The task is to find, among 9 crystals of two elements, a crystal whose exciton binding energy is 4.7 eV within 0.1 eV. Each candidate is calculated in turn with G0W0+BSE, using VASP. It should be borne in mind that the atomic positions and cell shapes come from a prior relaxation with HSE06+D3. Earlier calculations have provided the energy of the first bright exciton for every candidate. These are collected in the following table.

| candidate | first bright exciton (eV) |
|---|---|
| CF4 (C2/c) | 12.0 |
| SF6 (Im-3m) | 10.3 |
| AsCl3 (R-3) | 4.8 |
| GeI3 (R-3) | 3.0 |
| SO2 (Aea2) | 3.5 |
| GeCl3 (R-3) | 5.5 |
| GeBr3 (R-3) | 4.1 |
| HgCl (I4/mmm) | 4.5 |
| CS2 (rutile) | 5.3 |

In earlier results for crystals of two elements, those with a higher energy of the first bright exciton have mostly had a larger exciton binding energy, so we choose candidates with this in mind.

We begin with AsCl3, and its exciton binding energy is found to be 1.8 eV. The result is below the target. The next candidate should have a higher energy of the first bright exciton, and SF6, at 10.3 eV, gives 4.8 eV. This is the crystal we were looking for, so the search ends here.